The aim was to find, among 14 crystals that contain rubidium, one whose minimum direct gap is 7.5 eV to within 0.3 eV. I used r2SCAN in VASP 6.6.1 and calculated one candidate at a time. Below, each candidate is listed with its known mean atomic mass.

```
candidate                   mean atomic mass (u)
Rb2KScF6 (Fm-3m)                           36.90
RbCdBr3 (P6_3/mmc)                         87.52
Rb2YAgCl6 (Fm-3m)                          58.04
RbScPBr (R3m)                              60.33
Rb6SbPTe8 (Amm2)                          105.40
CsRbH2 (P4/mmm)                            55.10
Rb3Sb (P6_3/mmc)                           94.54
Rb12IBr10Cl (C2/m)                         82.79
RbAlF4 (Pmmn)                              31.41
RbPbBr3 (Pnma)                            106.48
RbK2BiBr6 (Fm-3m)                          85.21
Rb2PtH6 (Fm-3m)                            41.34
RbLuS2 (R-3m)                              81.14
RbCaBr3 (cubic perovskite)                 73.05
```

For crystals that contain rubidium, earlier results indicate that a higher mean atomic mass mostly goes with a smaller value of minimum direct gap, and I chose the candidates with this in mind. A first run for RbPbBr3 gives 3.3 eV. Since the result is too low, the next candidate has a lower mean atomic mass. I chose RbScPBr (60.33 u), which gives 2.5 eV. The rule of thumb failed for RbScPBr, whose result moved away from the target. The mean atomic mass is not the only factor, so I went on with the search. Since the result is too low, the next candidate has a lower mean atomic mass. I chose RbAlF4 (31.41 u), which gives 8.3 eV. A straight line through the last two results puts the target at a mean atomic mass of about 35.40 u. Of the remaining candidates, Rb2KScF6 comes closest (36.90 u), and it gives 7.4 eV. This is the crystal sought, with a value that matches 7.5 eV within the tolerance.